**Screening crystals that contain antimony for a target density**

Which of 13 crystals that contain antimony has a density of 11.33 g/cm³, give or take 0.20 g/cm³? To answer this, we calculate the density of one candidate after another, using SevenNet-0 in SevenNet.

Below you find the mean atomic mass of each candidate, taken as known before the search starts.

| candidate | structure | mean atomic mass (u) |
|---|---|---|
| InAu3BiSb | Cmmm | 173 |
| SnSb | rock salt | 120 |
| Sr2Au3Sb3O8 | R32 | 79 |
| NaSbS2 | P4/mmm | 52 |
| Mg5CdSb4 | P-42m | 72 |
| AlIn3Sb3As | Pmmm | 101 |
| Al2SbP | R3m | 52 |
| Al2B2SbAs3 | Cm | 53 |
| LaFe2SbO6 | R32 | 47 |
| Cr2SbTe | P-6m2 | 88 |
| GaIn4Sb3As2 | I-4m2 | 104 |
| GaFe2Sb | P2_1 | 76 |
| PbSb2Te4 | I-4m2 | 137 |

Among crystals that contain antimony, earlier results show that the density is mostly higher when the mean atomic mass is higher, which gives us a sensible order in which to test the candidates. As a first candidate we take NaSbS2, which gives 3.98 g/cm³. Since we are below the target, the next candidate should have a higher mean atomic mass. We choose InAu3BiSb, whose mean atomic mass is 173 u, and get 11.40 g/cm³. This crystal is therefore the one we were looking for, and the search ends here.